The film height of InS (single layer) is to be brought to 5.09 Å, within 0.01 Å, by choice of the biaxial strain in its plane. Runs at several settings are calculated with PBEsol in GPAW 26.7.0. Runs can be performed at the following settings only: -1.5, -0.75, 0, +0.75 and +1.5 %.

The first run is made at 0 %, and 5.16 Å is obtained.

The result is too high, and the direction cannot be told from a single run. At +1.5 %, 5.09 Å is then found. The target of 5.09 Å is reached within the tolerance. No further settings were tried.